## Searching films with (100) faces for a target ionisation energy

Target: ionisation energy of 5.012 eV ± 0.100 eV among 12 films with (100) faces. Candidates are calculated one by one with PBE in GPAW with local orbitals. The calculations used structures previously relaxed with PBEsol. The table lists the band gap of each candidate, taken from earlier calculations.

| candidate | crystal structure | film | band gap (eV) |
|---|---|---|---|
| HfTiO4(100) | C2 | 9.7 Å | 2.99 |
| TeO2(100) | P4_32_12 | 9.6 Å | 2.63 |
| Al4GaP5(100) | I-4 | 13.0 Å | 0.85 |
| MgZnHgTe3(100) | Imm2 | 8.9 Å | 1.40 |
| Al3SbAs2(100) | Imm2 | 8.3 Å | 1.05 |
| MgZnO2(100) | Pmn2_1 | 4.9 Å | 2.24 |
| GeO2(100) | P4_12_12 | 9.9 Å | 3.29 |
| Ga3As2P(100) | Imm2 | 5.9 Å | 0.28 |
| ZrHfSe4(100) | I-4m2 | 5.3 Å | 0.76 |
| VBS4(100) | I-4 | 5.1 Å | 0.42 |
| Cu2GeSe3(100) | Imm2 | 4.0 Å | 0.57 |
| SiGeO4(100) | Pmn2_1 | 5.6 Å | 2.88 |

The choice of candidates follows a trend seen earlier for films with (100) faces. Those with a larger band gap mostly have a higher ionisation energy.

1. Run 1, Cu2GeSe3(100): 4.376 eV.
2. The result is too low. Moving to a larger band gap, Al3SbAs2(100) at 1.05 eV gives 5.044 eV.

That is within the tolerance around the target of 5.012 eV, so this crystal is the answer. The search took two runs.